Identifying a crystal with a required elastic constant C44 among crystals that contain cadmium

We sought, among 11 crystals that contain cadmium, a crystal with an elastic constant C44 of 30 GPa, within 1 GPa. The elastic constant C44 was calculated for one candidate at a time with MACE-MPA-0 in MACE.

Earlier calculations provide the formation energy for every candidate. These values are collected in the following table.

```
candidate                  formation energy (eV/atom)
Cd3TeSeS (P3m1)                                 -0.56
Zn2Cd3CuO6 (P3m1)                               -1.13
Cd4SnS5 (R-3m)                                  -0.49
MgZn2CdTe4 (P3m1)                               -0.58
AlGaIn2Cd2O8 (R3m)                              -1.84
LiCdH2 (P4/mmm)                                  0.07
Mg2Zn2CdS5 (R3m)                                -1.00
Cd2AsBr (P3m1)                                  -0.39
CaCdAsBr (P-6m2)                                -0.97
GaCd2AgS4 (I-42m)                               -0.59
ZrCdO3 (cubic perovskite)                       -2.24
```

Previous results for crystals that contain cadmium show a general tendency for the elastic constant C44 to be lower when the formation energy is higher, and candidates were chosen with this in mind. The first calculation, for Mg2Zn2CdS5, yields an elastic constant C44 of 17 GPa. Being below the target, this result points to a lower formation energy. AlGaIn2Cd2O8, with -1.84 eV/atom, was therefore calculated next and gives 30 GPa. This crystal meets the requirement, and no further candidates were examined.